## Search over biaxial strain in the (0001) plane for a target strain normal to the plane of Sb4Se3 (R-3m)

We look for the biaxial strain in the (0001) plane that brings the strain normal to the plane of Sb4Se3 (R-3m) to -1.74 %, to within 0.40 %, with rev-vdW-DF2 calculations run in VASP 6.6.1. Calculations are limited to the settings -3, -1.5, +1.5 and +3 %.

A first calculation at +3 % yields -3.67 %.

The value so far is too low. Since a crystal that is stretched in a plane usually gets thinner across it, the next setting is -1.5 %, which gives 2.01 %.

The linear estimate from the last two runs is about +1.5 %, so the next run is at +1.5 %, the closest available setting: -1.89 %.

That meets the target -1.74 % within the tolerance. Search complete after three runs.